For BP (wurtzite), the thickness of a film with (10-10) faces giving an ionisation energy of 5.271 eV, to within 0.030 eV, was sought through a series of calculations with LDA in CP2K 2026.2. Before these calculations, all structures had been relaxed using PBE. At no setting other than 5.5, 8.3, 11.1 and 13.8 Å was a run possible.

A first calculation at 5.5 Å yielded 5.763 eV.

At the outermost setting, the first run had returned a value above the target. The search continued on the one remaining side with 11.1 Å, which gave 5.274 eV. The result lay within the tolerance around the target of 5.271 eV, so no further run was made.